At which pressure does the density of Ti3Ta2Nb2N7 (R3m) reach 9.478 g/cm³, within 0.020 g/cm³? We answer this with PET-OMAD-S calculations in UPET. Calculations can be done at 0, 3, 6 and 12 GPa only.

First run: 0 GPa, giving 9.371 g/cm³.

The value so far is too low. Since pressure raises the density, the next setting is 6 GPa. It gives 9.562 g/cm³.

Drawing a straight line through the last two results gives about 3.4 GPa. At 3 GPa, the nearest setting, the result is 9.468 g/cm³.

This is within the tolerance, so the search ends.